Using PBEsol in the unnamed plane-wave code, we look for the biaxial strain in the (100) plane at which the in-plane stress of LaLuAl2O6 (I-42m) equals 10.2 GPa to within 1.0 GPa. For this question the available settings are -2.4, -1.2, +1.2 and +2.4 %. Intermediate values cannot be run.

The search begins at −1.2 %, with a result of −5.5 GPa. The result so far is too low, and more stretching needs more tensile stress. On that basis the search continues with +2.4 %, which returns 9.5 GPa. This is within the tolerance, so the search ends here.